We calculate the minimum optical phonon frequency of 16 crystals of space group F-43m one by one with PBEsol in GPAW until one lands within 4 cm⁻¹ of 85 cm⁻¹.

The following table gives the volume per atom of the candidates, taken from earlier calculations.

| candidate | volume per atom (Å³) |
|---|---|
| Li2CuSn | 15.122 |
| Ag2HgSn | 20.220 |
| ZrSiO4 | 23.383 |
| LiTiFePt | 12.880 |
| MgAl4CdO8 | 10.112 |
| CsNaGeH6 | 15.236 |
| LiGaInPt | 15.829 |
| Li2AuSn | 16.781 |
| AlNiRhRu | 12.705 |
| LuYAuOs | 19.912 |
| TiAlAgIr | 15.012 |
| AlCoNiRu | 11.910 |
| Li2AgSn | 17.084 |
| LiMgAuSn | 18.011 |
| YMgScOs | 19.657 |
| Li2AgPb | 18.246 |

Among crystals of space group F-43m, those with a larger volume per atom mostly have a lower minimum optical phonon frequency, according to earlier results. We use this to choose the next candidate. Starting with Ag2HgSn, we obtain 65 cm⁻¹. That is too low, so the next candidate has a smaller volume per atom: Li2AgPb, at 18.246 Å³. It gives 109 cm⁻¹. A linear estimate places the target at about 19.323 Å³ in volume per atom, so we run YMgScOs, whose volume per atom of 19.657 Å³ is nearest. The result is 105 cm⁻¹. The result exceeds the target. We move to a larger volume per atom and take LuYAuOs (19.912 Å³), which yields 85 cm⁻¹. That result matches the target within the tolerance, and this crystal is the one the search looks for.